### The mean nearest-neighbour distance of PtSnS4 (single layer) as we varied the biaxial strain in its plane

What we set out to find was the biaxial strain in its plane that brought the mean nearest-neighbour distance of PtSnS4 (single layer) to 2.4430 Å within 0.0006 Å, using PET-OMat-S calculations in UPET. Only the settings 0, +0.5, +1 and +2 % are admissible for the calculations.

We started at 0 % and got 2.4362 Å. At this point the value was too low. We knew that stretching a crystal usually moves its atoms apart, so we moved to +1 %, which gave 2.4429 Å. This was close enough to 2.4430 Å, so no further runs were needed.